The aim here is to find the strain along [001] under uniaxial stress at which GaP (zinc blende) has a mean nearest-neighbour distance of 2.3672 Å, to within 0.0006 Å. The runs were done with PET-MAD-S 1.6 in UPET 0.3.1. Bear in mind that we can only look at 0, +1.2, +2.4 and +3.6 %, since those are the settings for which runs can be done here.

At 0 %, the starting point, the result is 2.3589 Å. The value so far is too low. Since stretching a crystal usually moves its atoms apart, the next setting to try is +1.2 %, which gives 2.3628 Å.

A straight-line estimate through the last two runs lands at about +2.6 %. Since +2.4 % is the nearest available setting, that was run next, giving 2.3669 Å. The search is finished: the result lies within the tolerance, reached in three runs.

Each run discussed above appears in the table below, in the order it was performed.

```
strain (%)  mean nearest-neighbour distance (Å)
0                                        2.3589
1.2                                      2.3628
2.4                                      2.3669
```